Aim: find which of 10 crystals of space group P4/mmm reaches a minimum direct gap of 2.411 eV, give or take 0.100 eV. Method r2SCAN0, program VASP, one crystal at a time. Structure relaxation was done earlier, with PBE. Known mean atomic mass of each candidate:

| candidate | mean atomic mass (u) |
|---|---|
| Ce3HfO8 | 60.6 |
| Ba2ZrSnO6 | 58.1 |
| Cs2LiLaCl6 | 62.4 |
| Ce3TiO8 | 49.7 |
| ScAlN2 | 25.0 |
| YSc2AlN4 | 32.7 |
| AlTlH4 | 39.2 |
| Ba2ZrHfO6 | 64.0 |
| Ba2ScTaO6 | 59.7 |
| Ce3SnO8 | 55.6 |

Earlier results for crystals of space group P4/mmm show that those with a higher mean atomic mass mostly have a larger minimum direct gap. I use this to choose the next candidate.

For Ba2ZrSnO6, the first candidate, the minimum direct gap is 6.118 eV.

Since the value is too high, I pick YSc2AlN4, whose mean atomic mass is lower at 32.7 u. Result: 2.268 eV.

Since the value is too low, I pick AlTlH4, whose mean atomic mass is higher at 39.2 u. Result: 4.897 eV.

No match found. I made three runs in total. The data so far and the search rule suggest the crystal should have a mean atomic mass from 32.7 u to 39.2 u, but every candidate left untried falls outside that range. The closest was YSc2AlN4 (2.268 eV).